Here is a search problem. For Sr3Ti2SnO9 (P4/mmm), at which strain along [100] under uniaxial stress does the uniaxial stress come to -4.8 GPa within 0.7 GPa? The runs use PBE in VASP. Keep in mind that results can be obtained for -2.4, -1.2, +1.2 and +2.4 % only, so those are the settings we can check.

Run one is at +2.4 % and yields 5.4 GPa.

The value so far is too high. Since more stretching needs more tensile stress, the next setting should be +1.2 %. It gives 2.9 GPa.

From the last two results, a straight line suggests about -2.5 %. So we try -2.4 %, the nearest available setting. The result is -6.9 GPa.

Using a linear estimate through the last two points gives about -1.6 %. The nearest setting is -1.2 %, and there the value is -3.2 GPa.

Settings -2.4 % and -1.2 % sit next to each other and bracket the target of -4.8 GPa, but both results fall outside the tolerance. So there is no setting to report, only the closest one, -1.2 %, which gives -3.2 GPa. Interpolating linearly between the two gives an estimate of about -1.7 %.

Here is the complete list of runs, in the order in which they were done.

| strain (%) | uniaxial stress (GPa) |
|---|---|
| 2.4 | 5.4 |
| 1.2 | 2.9 |
| -2.4 | -6.9 |
| -1.2 | -3.2 |